Crystals of space group Fmm2: picking one by its density

Among 10 crystals of space group Fmm2, we want the one that reaches a density of 5.06 g/cm³, within 0.09 g/cm³. We compute the density with PET-OMAD-S in UPET 0.3.1, one crystal after another.

We already know the mean atomic mass of every candidate, so we list it here:

| candidate | mean atomic mass (u) |
|---|---|
| Zn4Cd2Hg2P4Br3Cl | 80.4 |
| Al3GaSb2As2 | 68.0 |
| Cs2Ag2Br3Cl3 | 82.8 |
| Si3Sn | 50.7 |
| Ga2Tl2TeSe2S | 108.2 |
| Ba4Mg2In2Si3Ge | 82.0 |
| Ge2Se3S | 69.0 |
| Sn2Pb2SeS3 | 103.4 |
| CdCu2SnTe2S2 | 84.7 |
| Ga2In2As3N | 76.0 |

Earlier results for crystals of space group Fmm2 show that those with a higher mean atomic mass mostly have a higher density. We use that to pick which candidate to try.

We try Si3Sn first and find 3.44 g/cm³.

That is too low, so we pick a crystal with a higher mean atomic mass: Ga2In2As3N, at 76.0 u, which gives 5.80 g/cm³.

The linear estimate from our last two results points to a mean atomic mass of about 68.1 u. We take Al3GaSb2As2, nearest at 68.0 u, and get 4.37 g/cm³.

If we draw a straight line through the last two points, the target sits near a mean atomic mass of 71.9 u. The closest remaining candidate is Ge2Se3S, at 69.0 u, and it gives 5.54 g/cm³.

Look at what the four runs give us. Together with the search rule, they say the crystal we want has a mean atomic mass between 68.0 u and 69.0 u, with 5.06 g/cm³ as the aim. No candidate we have not tried yet lands in that range, so the search stops here. The nearest value belongs to Ge2Se3S, at 5.54 g/cm³.